Selection among crystals of space group P3m1 that contain nitrogen by bulk modulus

Among 11 crystals of space group P3m1 that contain nitrogen, we seek a crystal whose bulk modulus equals 175.4 GPa to within 10.0 GPa. Candidates are calculated one after the other with PET-OMAD-S, using UPET.

From earlier calculations, the formation energy of the candidates is as follows.

| candidate | formation energy (eV/atom) |
|---|---|
| GaBPN | -0.4804 |
| Sc2TaNbN4 | -1.7855 |
| ZrW2MoN4 | -0.7176 |
| TiMo3CN3 | -0.8131 |
| GaB3As2N2 | -0.0529 |
| In3AsPN | 0.0352 |
| AlInSbN | -0.0103 |
| ZrHf2C2N | -1.3733 |
| AlBPN | -0.8040 |
| HgGeAsN | 0.3454 |
| InBPN | -0.1954 |

Earlier results for crystals of space group P3m1 that contain nitrogen show that those with a higher formation energy mostly have a lower bulk modulus. This guides the choice of the next candidate. The first candidate is ZrW2MoN4, whose bulk modulus comes out as 323.4 GPa. Being above the target, the result points to a crystal with a higher formation energy. For HgGeAsN, with 0.3454 eV/atom, the calculation gives 70.1 GPa. Joining the two most recent results by a straight line indicates a formation energy of about -0.0965 eV/atom. Among those left, GaB3As2N2 (-0.0529 eV/atom) lies nearest and gives 169.2 GPa. The crystal thus meets the target of 175.4 GPa, and no further candidate is examined.